At which biaxial strain in the (001) plane does the volume per atom of YScInN3 (Imm2) reach 12.25 Å³, within 0.02 Å³? Calculations with PBEsol in GPAW should answer this. The choice is limited to -2.4, -1.6, -0.8 and 0 %. Settings in between can't be run.

A first run at 0 % comes out at 12.65 Å³.

We are too high at the moment. Since stretching a crystal usually gives it more volume, −1.6 % is the sensible next step. It comes out at 12.38 Å³.

A straight line through the last two runs reaches the target at about −2.37 %. The nearest available setting is −2.4 %, which gives 12.25 Å³.

Close enough to the target of 12.25 Å³. The search ends after three runs.